## Screening of crystals of space group C2/m for a specified band gap

The task is to find which of 9 crystals of space group C2/m has a band gap of 2.9 eV, to within 0.1 eV. The band gap is calculated for one candidate at a time with HSE06 in the unnamed plane-wave code. Structural relaxation was carried out separately, with PBE, prior to these calculations. The candidates and their known mean atomic masses are listed below.

```
candidate,mean atomic mass (u)
MgZn6O7,37.76
Sc4In3N7,44.45
Cd3HgO4,75.23
LiCrO2,22.73
Zr2PtSnS8,62.73
Cr2AuRuO4,58.25
HfWO4,71.05
Ga3AlN4,36.52
La4ZnPdO8,61.10
```

The selection draws on earlier results for crystals of space group C2/m, in which a higher mean atomic mass has mostly been accompanied by a smaller band gap.

The first candidate is LiCrO2, with a band gap of 4.7 eV. Being too high, this points towards a higher mean atomic mass. The candidate Sc4In3N7, with a mean atomic mass of 44.45 u, gives 2.6 eV. The last two results, joined by a straight line, point to a mean atomic mass of about 41.35 u. MgZn6O7, with 37.76 u, is the closest remaining candidate and gives 2.8 eV. This crystal meets the requirement, and no further candidates need checking.